My aim was to find the biaxial strain in the (100) plane for which the maximum atomic spin moment of Sr2CdFeO4 (I4/mmm) comes to 2.561 μB with an accuracy of 0.006 μB. I did this with BLYP in VASP 6.6.1. The crystal structures used here had already been relaxed with PBEsol. Runs were possible only at -2.4, -1.6, -0.8 and 0 %, so I had to choose from these values.

The first calculation was at -1.6 %, and the result was 2.481 μB. Since the result was too low and a single run did not show the direction, I ran a second calculation at -0.8 %, which gave 2.520 μB.

A linear estimate from the last two runs put the target at about +0.04 %. I could not use that value exactly, so I ran 0 % instead and obtained 2.563 μB. Since this lies within the tolerance, I took it as the final result and stopped.